# Matching the density of SiGeN2O (Cm) to a target through the biaxial strain in the (001) plane

We searched for the biaxial strain in the (001) plane that brings the density of SiGeN2O (Cm) to 3.77 g/cm³ within 0.01 g/cm³, using PBE in VASP. Runs are available only at -2.25, -1.5, -0.75 and 0 %.

At -2.25 %, the starting value is 3.83 g/cm³.
Because stretching a crystal usually lowers its density, a result that is too high points to -0.75 %. That run gives 3.72 g/cm³.
A linear estimate from the last two runs puts the target at about -1.43 %, so we run the closest setting, -1.5 %, and get 3.77 g/cm³.
The target, 3.77 g/cm³, is met within tolerance, and the search ends.